Which of 15 crystals of space group Cm that contain phosphorus has a band gap of 0.937 eV, to within 0.060 eV? To answer this, the band gap is calculated for individual candidates in turn, using PBE in GPAW. Structural relaxation was carried out in advance with PBEsol, not with the method used for the values reported here. For all candidates, the mean atomic mass is available in advance, as given in the following table.

<table>
<tr><th>candidate</th><th>mean atomic mass (u)</th></tr>
<tr><td>KPH2SO3</td><td>19</td></tr>
<tr><td>In4SbAsP2</td><td>90</td></tr>
<tr><td>GaB4P5</td><td>27</td></tr>
<tr><td>Al3GaIn2P6</td><td>47</td></tr>
<tr><td>AlB3PN3</td><td>17</td></tr>
<tr><td>Al4Ga4PN7</td><td>32</td></tr>
<tr><td>AlSbP2</td><td>53</td></tr>
<tr><td>Al2AsP</td><td>40</td></tr>
<tr><td>Al6GaInAs2P6</td><td>43</td></tr>
<tr><td>Ga5SbAs2P2</td><td>68</td></tr>
<tr><td>Si2SnPbAs2P2</td><td>74</td></tr>
<tr><td>ReMoAs2P2</td><td>82</td></tr>
<tr><td>Ga4SbAsP2</td><td>67</td></tr>
<tr><td>Al4SbAsP2</td><td>46</td></tr>
<tr><td>Al4SbAs2P</td><td>51</td></tr>
</table>

Earlier results for crystals of space group Cm that contain phosphorus show that those with a higher mean atomic mass mostly have a smaller band gap. This guides the choice of the next candidate.

1. The initial candidate is Ga5SbAs2P2, which gives 0.602 eV.
2. The result lies below the target, so AlSbP2 is taken next because of its lower mean atomic mass of 53 u. It gives 0.393 eV.
3. Contrary to the rule of thumb, the result for AlSbP2 is further from the target than before. This shows that the mean atomic mass is not all that matters, and the search goes on. Since the result falls short of the target, the next candidate should have a lower mean atomic mass. This is Al6GaInAs2P6 (43 u), which gives 1.416 eV.
4. From a straight line through the previous two results, the target should lie at a mean atomic mass of about 48 u. The nearest remaining crystal, Al3GaIn2P6 at 47 u, gives 1.412 eV.
5. Since the result exceeds the target, the next candidate should have a higher mean atomic mass. This is Al4SbAs2P (51 u), which gives 0.898 eV.

This crystal matches the target of 0.937 eV within the tolerance. The search ends after five runs.